Effect of thickness of a film with (001) faces on the minimum direct gap of CaSe (rock salt)

At which thickness of a film with (001) faces does the minimum direct gap of CaSe (rock salt) reach 3.564 eV, within 0.020 eV? Calculations with HSE06@PBE in GPAW answer this question. Structural relaxation preceded the calculations and was done with PBEsol. Runs are restricted to 5.9, 8.8, 11.8 and 14.7 Å, and no intermediate settings can be computed.

With the first setting, 11.8 Å, the value is 3.260 eV. One run leaves the direction open, and the value is too low. The second run, at 8.8 Å, gives 3.337 eV. Since the last step did not go far enough, 5.9 Å is tried next, giving 3.575 eV. That is close enough to 3.564 eV, so the search stops after three runs.